Crystals that contain tin: looking for a suitable minimum direct gap

The question was which of 11 crystals that contain tin has a minimum direct gap of 0.434 eV, to within 0.080 eV. I calculated the minimum direct gap for one candidate at a time with PBE in CP2K. From earlier calculations, the formation energy of each candidate is as follows:

```
candidate            formation energy (eV/atom)
Sr3HfSnO7 (I4mm)                        -2.7514
Ge6SnTe6Se (Cm)                         -0.1440
HfTiSn2O6 (Pmm2)                        -2.3899
HfSn3O8 (P2)                            -1.9588
Hf3SnO8 (P4/mmm)                        -2.9349
Si2GeSnO8 (I-4m2)                       -1.7854
Sr2ZrSnO6 (Amm2)                        -2.6581
Cs2SnPbCl6 (P4/mmm)                     -1.5488
Ge2SnTe2Se (Cm)                         -0.1984
HfW2SnN4O4 (Cm)                         -1.3237
TiSi2SnO8 (Immm)                        -2.2565
```

I chose candidates with one trend in mind: in earlier results for crystals that contain tin, those with a higher formation energy tend to have a smaller minimum direct gap.

The first candidate was Sr3HfSnO7, with a minimum direct gap of 2.945 eV. With the result too high, I turned to Ge6SnTe6Se, which has a higher formation energy (-0.1440 eV/atom), and obtained 0.453 eV. So the answer is Ge6SnTe6Se, at 0.453 eV, found in two runs.